So for PtSeS (single layer), we're looking for the biaxial strain in its plane where the minimum direct gap comes out at 1.24 eV, within 0.02 eV. The runs are PBEsol, done in GPAW. Runs are possible at 0, +1.2, +2.4 and +4.8 %. That's the full list.

At 0 %, the result is 1.59 eV. That's our starting point. Too high at the extreme setting. So we can drop that end and look only the other way. +1.2 % is next. The result is 1.52 eV. Put a straight line through those two points. The target sits at roughly +6.0 %. We run +4.8 %, the nearest setting, and get 1.24 eV. That is within the tolerance. We stop here.